A search over the biaxial strain in the (0001) plane for a chosen density of ZnS (P6_3mc)

The question here is which biaxial strain in the (0001) plane brings the density of ZnS (P6_3mc) to 4.149 g/cm³ within 0.007 g/cm³, and we address it with Stillinger-Weber in LAMMPS 22 Jul 2025. Only the settings -4.5, -3, -1.5 and 0 % were available for the calculations, and any answer must be drawn from them.

The first run, at 0 %, gives 4.097 g/cm³. The value so far was too low. Because stretching a crystal usually lowers its density, the next run used -1.5 %, which gave 4.147 g/cm³. This lies within the tolerance, so the search ends here.